This record addresses the following question: at which thickness of a hydrogen-capped film with (100) faces does the minimum direct gap of SiGe (Pmma) reach 1.071 eV, within 0.030 eV? The answer is determined by calculations with PBE in GPAW. Results exist for the settings 4, 7.9, 11.9 and 15.8 Å only. Intermediate settings were not computed.

Starting at 15.8 Å, the value obtained is 0.982 eV.

A value that is too low at the outermost setting leaves only one direction open. This was the outcome of the first run, and the search continued with 7.9 Å, which gave 1.295 eV.

The results at 7.9 Å and 15.8 Å bracket the target. A run at the intermediate setting 11.9 Å gives 1.069 eV.

This value lies within the tolerance of the target, and the search stops after three runs.